The question is at which biaxial strain in the (001) plane the Fermi velocity of Fe2Ni (I4/mmm) reaches 3.43 ×10⁵ m/s, within 0.01 ×10⁵ m/s, and PBE calculations in VASP are used to find it. The calculations can only be done at -1.6, -0.8, 0, +0.8 and +1.6 %, not at values in between.

Starting at 0 %, the calculation yields 3.58 ×10⁵ m/s. The value is above the target. With only one run there is no way to know which direction helps, so a second calculation at +0.8 % follows and yields 3.51 ×10⁵ m/s. A linear estimate from the last two results points to roughly +1.71 %. Running at +1.6 %, the nearest setting to that, gives 3.43 ×10⁵ m/s. That falls within the tolerance, so no further runs are needed.